# Search for a target formation energy among crystals that contain niobium

This section identifies which of 14 crystals that contain niobium has a formation energy of -2.951 eV/atom, within 0.100 eV/atom. The formation energy is calculated for one candidate at a time with r2SCAN in GPAW 26.7.0. For each candidate, the mean atomic mass is available in advance:

```
candidate      structure  mean atomic mass (u)
Zr2Hf2NbC3N2        Imm2                    70
NbW                 Cmme                   138
Nb6AlSb           F4_132                    88
HfTiNbC3            I4mm                    59
Ti2TaNbN4           Cmmm                    53
Ta2Nb4C3            C2/m                    86
NbAg3Te3Se           R3m                   110
Nb3Cu         Cu3Au type                    86
TiTaNbAl5         P4/mmm                    57
NbMoN             P4/nmm                    68
Ti2NbW3N6           P3m1                    69
TiNbO4            I4_1/a                    34
Ti7NbS8            P-6m2                    43
TaNb3O8             Cmmm                    49
```

The choice of candidates rests on a trend seen in earlier results for crystals that contain niobium, where a higher mean atomic mass mostly comes with a higher formation energy. The search begins with Ti2NbW3N6, whose formation energy comes out as -0.884 eV/atom. As the result exceeds the target, the next candidate has a lower mean atomic mass. This is TiNbO4, at 34 u, which gives -2.937 eV/atom. The calculation for TiNbO4 gives -2.937 eV/atom, which meets the target of -2.951 eV/atom. The search required two runs.